## On the strain along [001] under uniaxial stress at which RbKRhF6 (F-43m) attains a set volume per atom

At which strain along [001] under uniaxial stress does the volume per atom of RbKRhF6 (F-43m) come to 16.556 Å³, within 0.007 Å³? Calculations with PBEsol, run in GPAW 26.7.0, are used to answer this. Runs are restricted to the settings -1.5, -0.75, 0, +0.75 and +1.5 %.

The first run is made at 0 %. Result: 16.485 Å³. So far the result is too low. It is known that stretching a crystal usually gives it more volume. The next setting was therefore +1.5 %, which gave 16.558 Å³. This is within the tolerance of the target, and the search ends. Exactly 16.556 Å³ would be expected at about +1.459 %, interpolating between runs.